## Finding a crystal with a given density of states near the Fermi level among films that contain iron

We look for a crystal with a density of states near the Fermi level of 1.22 states/eV per atom, allowing 0.02 states/eV per atom. There are 11 candidates, all films that contain iron. The calculations use PBEsol in VASP, one candidate at a time. The mean nearest-neighbour distance of every candidate is known from earlier calculations. Here they are.

```
candidate        crystal structure                     film  mean nearest-neighbour distance (Å)
FeNi2Pd2Pt(100)                 C2                    8.7 Å                                2.525
Fe3Ni2(110)                   C2/m                   11.3 Å                                2.387
MnFe3NiPt(110)                P4mm                    5.4 Å                                2.476
Nb2CrFe(110)                P4/mmm                    8.6 Å                                2.545
AlFeNi2(110)                     –   8 Å, Fe at the surface                                2.419
FeNiPt2(110)                  Pmmm                    6.5 Å                                2.579
Fe5B3P2(001)                     –    7 Å, P at the surface                                2.012
FeCo2Ge(110)               Heusler                    8.0 Å                                2.389
FeIrRu(0001)                     –  13 Å, Fe at the surface                                2.600
GdFe2Ge2(100)               I4/mmm                    8.0 Å                                2.428
MnFe2Co3(010)                    –  12 Å, Mn at the surface                                2.385
```

We choose by mean nearest-neighbour distance. For films that contain iron, a larger mean nearest-neighbour distance has mostly gone with a higher density of states near the Fermi level.

The first candidate is Fe5B3P2(001). Its density of states near the Fermi level comes out as 0.64 states/eV per atom. The result is below the target. We pick a crystal with a larger mean nearest-neighbour distance. This is MnFe3NiPt(110), at 2.476 Å. It gives 1.18 states/eV per atom. A straight line through the last two results puts the target at a mean nearest-neighbour distance of about 2.510 Å. Of those left, FeNi2Pd2Pt(100) comes nearest, with 2.525 Å. It gives 1.14 states/eV per atom. The result for FeNi2Pd2Pt(100) moved away from the target. This goes against the rule of thumb. So the mean nearest-neighbour distance is not all that counts. The search goes on. Since the result falls short of the target, the next candidate has a larger mean nearest-neighbour distance. This is FeNiPt2(110) (2.579 Å), which gives 1.08 states/eV per atom. This is further from the target, not closer. So the mean nearest-neighbour distance is not the only factor. We go on with the search after FeNiPt2(110). We are below the target, so I chose FeIrRu(0001), which has a larger mean nearest-neighbour distance (2.600 Å). The calculation gives 1.23 states/eV per atom. This crystal fits. The search stops here.